Zn2TeSe (P3m1): mean nearest-neighbour distance controlled by strain along [0001] under uniaxial stress

For Zn2TeSe (P3m1), the strain along [0001] under uniaxial stress is sought at which the mean nearest-neighbour distance comes to 2.522 Å (within 0.001 Å). The runs use PBE in VASP. Runs are possible only at the following settings: -3.6, -2.4, -1.2 and 0 %.

The search starts at -2.4 %, which gives 2.529 Å. The result so far is too high. As stretching a crystal usually moves its atoms apart, the search moves to -3.6 %, which yields 2.523 Å. This lies within the tolerance of the target, so no further run is needed. Total: two runs.